For LiBr (rock salt), the share of Li replaced by K is sought at which a Poisson's ratio of 0.261 is obtained, with a tolerance of 0.002. All runs were carried out with PBEsol in Quantum ESPRESSO. Only the settings 0, 25, 50, 75 and 100 % could be sampled in the runs.

Starting at 100 %, the calculation yields 0.279. With the first run placed at the extreme setting and its value too high, all remaining candidates lay on one side. Of these, 50 % was calculated next and yielded 0.274. The target has not yet been reached in the direction taken, and the search is continued at 25 %, where 0.260 is obtained. The result therefore agrees with the target of 0.261 within the tolerance, so no further runs were made. In total, three runs were required. Interpolating between the results, a value of exactly 0.261 corresponds to a setting of approximately 26.8 %.